Screening selenium-doped crystals that contain iodine by maximum gap near the Fermi level

Here, 12 selenium-doped crystals that contain iodine are candidates. One of them should have a maximum gap near the Fermi level of 3.142 eV, within 0.070 eV. The candidates are calculated one by one with PBEsol, using GPAW 26.7.0. Earlier calculations give the following values of distance to the site's neighbours for the candidates.

```
candidate  crystal structure                                                                defect  mean distance to neighbours (Å)
KI                      Immm  Se-doped, −2.25% biaxial strain in the (110) plane, cell of 32 atoms                           3.3986
CsI                rock salt                                            Se-doped, cell of 32 atoms                           3.7280
CdIBr                      –                                     Se-doped, sheet, cell of 36 atoms                           2.6115
Cs2IBr                I4/mmm   Se-doped, −0.8% biaxial strain in the (001) plane, cell of 32 atoms                           3.8033
Rb2ICl                P4/mmm                                            Se-doped, cell of 32 atoms                           3.5500
KIF4                  I4/mcm                                            Se-doped, cell of 24 atoms                           1.9182
BaI2                   P-62m                                            Se-doped, cell of 27 atoms                           3.2296
LiI                 wurtzite                                            Se-doped, cell of 36 atoms                           2.5982
LiCu3I4                P-43m                                            Se-doped, cell of 32 atoms                           2.3438
NaI                rock salt                                            Se-doped, cell of 32 atoms                           3.0585
CsICl2                  R-3m                                            Se-doped, cell of 32 atoms                           2.4023
Rb2IBr                P4/mmm                                            Se-doped, cell of 32 atoms                           3.4596
```

Among selenium-doped crystals that contain iodine, a larger distance to the site's neighbours has mostly been found together with a larger maximum gap near the Fermi level. The choice of candidates is guided by this.

1. The search begins with Se-doped Rb2IBr. It gives 3.290 eV.
2. The value is too high. The next candidate, Se-doped KI, has a smaller distance to the site's neighbours (3.3986 Å). For it, 3.176 eV is obtained.

With this crystal, the search is complete after two runs.